# Share of Sr replaced by Ca and the volume per atom of BaSrO2 (P-6m2)

For BaSrO2 (P-6m2), which share of Sr replaced by Ca gives a volume per atom of 18.53 Å³, within 0.10 Å³? Each run is a rigid-ion Morse calculation in LAMMPS 22 Jul 2025. The set of possible settings is fixed. It consists of 0, 33.3, 66.7 and 100 %.

The search begins at 66.7 %, with a result of 17.55 Å³. The result is below the target. To find the direction, a second run is made at 0 %. Result: 18.93 Å³. The last two runs define a straight line. It hits the target near 19 %. The run at 33.3 %, the nearest setting, gives 18.24 Å³. Neighbouring settings 0 % and 33.3 % bracket the target 18.53 Å³. Both results miss the tolerance. So no available setting works. The nearest result belongs to 33.3 %: 18.24 Å³. Interpolating linearly gives about 19 %.